Finding the biaxial strain in the (001) plane that gives TaNbN2 (Imm2) its wanted density

The task: find the biaxial strain in the (001) plane that gives TaNbN2 (Imm2) a density of 11.311 g/cm³, within 0.020 g/cm³. We use PET-MAD-S 1.6 in UPET 0.3.1. The available runs use 0, +0.8, +1.6 and +2.4 %, and nothing lies in between.

The first run, at 0 %, gives 11.587 g/cm³. At this point the value is too high. The next run uses +0.8 %, because stretching a crystal usually lowers its density, and it gives 11.445 g/cm³. The last two runs, joined by a straight line, point to about +1.55 %. At +1.6 %, the nearest available setting, we find 11.305 g/cm³. With this value inside the tolerance, no further run is needed.

The table below lists every run described above, in the order in which we make them.

| strain (%) | density (g/cm³) |
|---|---|
| 0 | 11.587 |
| 0.8 | 11.445 |
| 1.6 | 11.305 |